Calculations with PBE in GPAW 26.7.0 are used to find at which biaxial strain in the (110) plane the volume per atom of VBi2AsO8 (I-4) comes to 13.016 Å³, within 0.020 Å³. Runs are possible only at -0.8, 0, +0.8 and +1.6 %.

A first calculation at 0 % yields 13.121 Å³.
So far the value is too high. We know that stretching a crystal usually gives it more volume. The search therefore moves to −0.8 % and obtains 13.009 Å³.
This value is within the tolerance of the target. The search took two runs in total.
The exact target of 13.016 Å³ lies at about −0.750 %, by interpolation between runs.